The question is at which biaxial strain in the (111) plane the density of SiC (zinc blende) reaches 3.05 g/cm³, within 0.01 g/cm³. We answer it with PET-OMAD-S calculations in UPET. The settings we can actually compute are 0, +1, +2 and +3 %, and no others.

At +1 % the result is 3.16 g/cm³. So far the result is too high. The physics helps here: stretching a crystal usually lowers its density. Following that, we run +3 % and obtain 3.05 g/cm³. This is close enough to 3.05 g/cm³, within the tolerance. The search ends after two runs.